Finding a crystal with a chosen maximum zone-centre phonon frequency without LO shift among crystals that contain tin

This section searches 11 crystals that contain tin for one with a maximum zone-centre phonon frequency without LO shift of 130 cm⁻¹. A deviation of 10 cm⁻¹ is allowed. Each candidate is calculated separately with PBEsol in VASP.

Each candidate has a known mean atomic mass. These values are given below.

```
candidate,structure,mean atomic mass (u)
Mg3Sn2As2O2,I4/mmm,55
Sr2Sn,Pnma,98
SiSn2C,P-4m2,69
EuSn3,Cu3Au type,127
Cs4SnS4,P-43m,87
LiAlPtSn,F-43m,87
CdSnPb2Se4,R3m,120
SnPb4Te3S2,R-3m,139
Na2InSn,F-43m,70
Li8SnO6,R-3,18
Pd3Sn,Cu3Au type,109
```

Earlier results for crystals that contain tin show a trend. Those with a higher mean atomic mass mostly have a lower maximum zone-centre phonon frequency without LO shift. We use this to guide the choice.

I started with Cs4SnS4. The calculation gives 321 cm⁻¹.

The last result is above the target. So I looked for a higher mean atomic mass. EuSn3 has a mean atomic mass of 127 u and gives 136 cm⁻¹.

The result lies within the tolerance. This crystal is the answer, found after two runs.